Using SevenNet-0 in SevenNet, we searched for the biaxial strain in the (001) plane at which the volume per atom of InP (zinc blende) equalled 25.031 Å³ within 0.070 Å³. The available settings were -4.5, -3, -1.5 and 0 %, and no calculations were made between or beyond them.

The search started with a run at -1.5 %, which gave 25.959 Å³. At this stage the value was too high. It is known that stretching a crystal usually gives it more volume. The search therefore continued with -3 %, and the result was 25.500 Å³. The linear estimate from the last two runs was about -4.5 %. The closest setting available was -4.5 %, and it gave 25.064 Å³. This was within the tolerance of the target, and the search ended after three runs.